**Finding a target elastic constant C11 among crystals that contain yttrium**

Among 10 crystals that contain yttrium, we look for one whose elastic constant C11 equals 271.7 GPa within 7.0 GPa. SIESTA 5.4.2 calculates the elastic constant C11 at the optB88-vdW level for one candidate at a time. The table below lists the mean nearest-neighbour distance of each candidate from earlier calculations.

| candidate | structure | mean nearest-neighbour distance (Å) |
|---|---|---|
| YPb3 | Cu3Au type | 3.4709 |
| YS | rock salt | 2.7664 |
| Y2PN | P4/mmm | 2.6638 |
| Y2InN3 | P-3m1 | 2.4127 |
| YAlN2 | P3m1 | 2.0218 |
| Y4PTe3 | Pm-3m | 3.0280 |
| YAlO3 | cubic perovskite | 2.0131 |
| YGaN2 | R-3m | 2.2854 |
| YScAlN3 | P3m1 | 2.2337 |
| Y4PN3 | Pm-3m | 2.5673 |

Earlier results show a trend within crystals that contain yttrium. A larger mean nearest-neighbour distance mostly comes with a lower elastic constant C11, which points to the next candidate.

The first candidate is Y2InN3, with an elastic constant C11 of 303.8 GPa. To bring the value down, we pick a crystal with a larger mean nearest-neighbour distance, Y4PN3 at 2.5673 Å. It gives 276.4 GPa. That value meets the target, which identifies this crystal and ends the search.